The task is to find which of 13 sheets that contain titanium has an energy above the bulk of 0.44 J/m², within 0.01 J/m². We calculate the energy above the bulk for one candidate at a time with rev-vdW-DF2 in VASP 6.6.1. The table below lists the mean nearest-neighbour distance of each candidate, taken from earlier calculations.

| candidate | form | mean nearest-neighbour distance (Å) |
|---|---|---|
| Ti2Te2C | 3 layers | 2.3790 |
| TiCl3 | single layer | 2.4136 |
| Zr2HfTiSe8 | 2 layers | 2.6331 |
| Zr2TiSe6 | 2 layers | 2.6224 |
| Zr2TiWSe8 | 2 layers | 2.5870 |
| TiNiBr2O2 | 2 layers | 2.1436 |
| Hf2TiSe6 | 2 layers | 2.6130 |
| TiSnTe2Se2 | 2 layers | 2.6653 |
| Ti2MoSn2Se10 | single layer | 2.5758 |
| TiTe2 | 2 layers | 2.7921 |
| ZrTi2Sn2Se10 | 2 layers | 2.6197 |
| HfTiSe2S2 | single layer | 2.4978 |
| TiZnAs2S8 | 2 layers | 2.2269 |

For sheets that contain titanium, earlier results suggest that the mean nearest-neighbour distance and the energy above the bulk rise together: a larger mean nearest-neighbour distance mostly means a higher energy above the bulk. The choice of candidate follows this rule.

Our first candidate, HfTiSe2S2, gives an energy above the bulk of 0.34 J/m². The value is below the target, so we go to a larger mean nearest-neighbour distance. TiSnTe2Se2, with 2.6653 Å, gives 0.36 J/m². We are below the target. The next crystal, TiTe2, has a larger mean nearest-neighbour distance (2.7921 Å) and gives 0.44 J/m². This is the crystal we were looking for, so the search stops here.